Calculations with PBE, run in ABINIT, were set up to find the biaxial strain in the (100) plane at which the band gap of TiO2 (Pbca) reached 2.37 eV, give or take 0.01 eV. Only a fixed set of settings was available for the simulations: -1.5, 0, +1.5 and +3 %.

At +3 %, the starting point, the result was 2.53 eV.

Since the first run, at one end of the settings, had landed too high, the remaining candidates all lay on one side of it. The calculation at 0 % followed and returned 2.39 eV.

The change was in the right direction but too small, so −1.5 % was tried next and gave 2.32 eV.

The target of 2.37 eV lay between the results for −1.5 % and 0 %, two neighbouring settings, but neither came within the tolerance. The closer of the two was 0 %, at 2.39 eV. A straight line between the two results reached the target at about −0.4 %.